To find the biaxial strain in the (001) plane that brings the mean nearest-neighbour distance of Si7Ge3 (Imm2) to 2.363 Å (tolerance 0.002 Å), we ran a series of Tersoff calculations in LAMMPS. Within this study, runs can be made at -1.5, 0, +1.5 and +3 % and at no other setting.

At +3 %, the initial calculation yields 2.390 Å.

At this stage the result was too high. It is known that stretching a crystal usually moves its atoms apart, so 0 % was chosen next, giving 2.364 Å. This lies within the tolerance, and the search for 2.363 Å ended after two runs.